### Selecting crystals that contain cadmium by band gap

Among 8 crystals that contain cadmium, one with a band gap of 1.77 eV within 0.07 eV is sought. PBE+SOC calculations in SIESTA treat one candidate at a time. Structures used here come from an earlier relaxation with PBE. Each candidate with its known mean atomic mass:

```
candidate  structure  mean atomic mass (u)
MgCd            P3m1                  68.4
InCdAgSb2     Cmc2_1                 115.7
Cd4SeS3          R3m                  78.1
Zn2Cd3S5         R3m                  62.8
Mg2Cd3S5         R3m                  54.6
Cd2Bi       P6_3/mmc                 144.6
Ba3Cd2As4       C2/m                 104.1
Be2Cd3S5         R3m                  51.6
```

In earlier results for crystals that contain cadmium, those whose mean atomic mass is higher mostly have a smaller band gap. The selection follows this rule, restricted to crystals that contain cadmium. The first candidate is InCdAgSb2, with a band gap of 0.00 eV. The next candidate, Be2Cd3S5, has a lower mean atomic mass of 51.6 u and gives 1.75 eV. The search stops here, since this crystal meets the target. Total: two runs.